# Selecting from films that contain gallium by electron affinity

There are 15 films that contain gallium to choose from. The aim is an electron affinity of 3.945 eV, within 0.060 eV. Candidates are calculated one after the other with optB88-vdW in SIESTA 5.4.2. The crystal structures had been relaxed beforehand with PBEsol.

Each candidate's band gap is available from earlier calculations. These values appear in the table that follows.

| candidate | crystal structure | film | band gap (eV) |
|---|---|---|---|
| Ga2O3(100) | C2/m | 6.0 Å | 2.2 |
| GaInSbP(11-20) | R3m | 8.4 Å | 0.9 |
| TaGaO4(110) | I4_1/amd | 9.1 Å | 3.4 |
| GaInSbAs(11-20) | P3m1 | 4.3 Å | 1.5 |
| AlGaO3(10-11) | R-3 | 8.1 Å | 2.8 |
| Al3GaO6(0001) | – | 9 Å, Ga at the surface | 4.1 |
| Ga2InP3(010) | Imm2 | 5.9 Å | 0.2 |
| Al2GaAs3(11-20) | P3m1 | 8.0 Å | 1.2 |
| LiGaO2(11-20) | R-3m | 8.7 Å | 2.6 |
| GaIn2As3(100) | I-4m2 | 6.3 Å | 0.3 |
| GaIn3N4(010) | Cm | 5.2 Å | 0.5 |
| Ga2InAs3(11-20) | P3m1 | 6.2 Å | 0.4 |
| AlGa2In2P5(010) | Imm2 | 7.9 Å | 1.2 |
| GaP(11-20) | wurtzite | 11.5 Å | 1.5 |
| GaIn4P5(100) | Imm2 | 6.1 Å | 0.6 |

Earlier results for films that contain gallium show a pattern. Those with a larger band gap mostly have a smaller electron affinity. This guides the choice of candidates.

First, GaInSbAs(11-20) is calculated. Its electron affinity is 3.693 eV. This is too low. The next candidate should have a smaller band gap. We take GaInSbP(11-20), with a band gap of 0.9 eV. It gives 3.921 eV. This crystal meets the requirement, and the search ends.